The task is to find the biaxial strain in the (100) plane that brings the mean nearest-neighbour distance of ScAlN2 (P4/mmm) to 2.133 Å, within 0.001 Å, with r2SCAN+D3(BJ) calculations in the unnamed plane-wave code. Runs could be performed at -0.8, 0, +0.8 and +1.6 % and at no other settings.

The initial run at 0 % yields 2.145 Å.

Since stretching a crystal usually moves its atoms apart and the present value is too high, −0.8 % is the natural next setting. It yields 2.134 Å.

With this value inside the tolerance, no further runs are needed.